### Identifying, among crystals of space group I222, a crystal with a specified density

Among 13 crystals of space group I222, a crystal is sought with a density of 4.20 g/cm³, within a tolerance of 0.10 g/cm³. The density of each candidate is calculated in turn with PBEsol, using VASP.

Each candidate is listed below with its mean atomic mass, which does not need to be calculated.

| candidate | mean atomic mass (u) |
|---|---|
| Cs4VGaAs4 | 95 |
| GaTlS2 | 85 |
| GaInTe2 | 110 |
| ZrHf4SnO12 | 62 |
| GaIn2TlTe4 | 127 |
| KNaAlGaTe4 | 84 |
| Na4ZnCdS4 | 40 |
| MgZnSi2O6 | 24 |
| Al2GaInTe4 | 94 |
| LiInAg6S4 | 75 |
| CaAu2SiS4 | 74 |
| Li2VSe2 | 45 |
| CaAg2SiS4 | 52 |

Among crystals of space group I222, a higher mean atomic mass has in earlier results mostly gone together with a higher density. The search draws on this tendency.

The first calculation, for Al2GaInTe4, gives a density of 5.69 g/cm³. The result lies above the target. A candidate with a lower mean atomic mass is therefore selected, namely ZrHf4SnO12, at 62 u, and its calculation yields 4.24 g/cm³. This crystal thus satisfies the criterion, and the search ends here.